Using HSE12s in VASP 6.6.1, we look for the strain along [001] under uniaxial stress at which the band gap of GaP (zinc blende) equals 2.07 eV to within 0.01 eV. The crystal structures had been relaxed with r2SCAN before these calculations. Keep in mind that calculations are available only at 0, +1.5, +3 and +4.5 %, so the answer has to be one of these settings.

The first run, at +1.5 %, gives 2.15 eV.

This is too high, and one run does not tell us which way to go. A second run at +3 % gives 2.07 eV. The target is met within the tolerance, and the search is complete.